# Screening crystals that contain aluminium for a specified density

The search covers 11 crystals that contain aluminium, of which one with a density of 5.91 g/cm³, to within 0.10 g/cm³, is required. Each candidate is calculated individually with MACE-MPA-0 in MACE. For each candidate, the mean atomic mass is already available and is listed below.

| candidate | mean atomic mass (u) |
|---|---|
| ScAlN2 (I4_1/amd) | 24.99 |
| Al2GaInSb4 (Cm) | 90.69 |
| TiAlPt4 (F-43m) | 142.53 |
| CaMgAl4O8 (F-43m) | 21.45 |
| Al2Cu (I4_1/amd) | 39.17 |
| AlGa2In2P5 (R3m) | 55.09 |
| Al4Ru3 (Cm) | 58.73 |
| AlN (P4_2/mnm) | 20.49 |
| AlAs (zinc blende) | 50.95 |
| Al2In2As3P (Pm) | 67.42 |
| ScAlO3 (I4/mcm) | 23.99 |

The choice is guided by a trend in earlier results for crystals that contain aluminium: those with a higher mean atomic mass mostly show a higher density.

1. The first candidate is AlGa2In2P5, for which the density comes out as 3.95 g/cm³.
2. Since the value falls short of the target, the next candidate should have a higher mean atomic mass. The choice falls on Al2In2As3P (67.42 u), which gives 4.37 g/cm³.
3. To raise the result, the search moves to a higher mean atomic mass, selecting Al2GaInSb4 (90.69 u). The value obtained is 4.81 g/cm³.
4. The result lies below the target. A candidate with a higher mean atomic mass is therefore selected, namely TiAlPt4, at 142.53 u, and its calculation yields 14.08 g/cm³.

On the basis of the results obtained so far and the criterion that guided the search, the desired crystal would be expected to have a mean atomic mass between 90.69 u and 142.53 u. None of the remaining candidates falls within this interval, and the search therefore ends without a match. The closest result was that of Al2GaInSb4, at 4.81 g/cm³.